I searched 8 crystals of space group Cm for one with a volume per atom of 23.210 Å³, allowing 0.600 Å³ either way. The volume per atom of each candidate came from a separate MACE-MPA-0+D3(BJ) calculation in MACE. What we did know from the start is the mean atomic mass of each crystal:

```
candidate     mean atomic mass (u)
Al3Ga2Sb2As3                 68.87
MnCdSe2                      81.32
Al2In2PN3                    44.57
Zr5HfN6O3                    51.11
W4SeS7                       86.56
W2MoSeS5                     78.10
In2SiGeO7                    40.21
AlGaIn8Sb10                 111.64
```

The choice is guided by earlier results for crystals of space group Cm: in those, a higher mean atomic mass mostly came with a larger volume per atom.

I started with Zr5HfN6O3, which gives 12.150 Å³. Since the value falls short, the next candidate is W4SeS7, whose mean atomic mass of 86.56 u is higher. The result is 18.157 Å³. Too low, so the next choice is a crystal whose mean atomic mass is higher. That is AlGaIn8Sb10, at 111.64 u, and it comes out at 33.438 Å³. So the search ends here with no hit. It is worth seeing how that conclusion is reached. The results and the guiding rule together say the wanted crystal should have a mean atomic mass between 86.56 u and 111.64 u, and when I checked the candidates we had not run yet, none of them fell between those values. The closest result was W4SeS7's, at 18.157 Å³.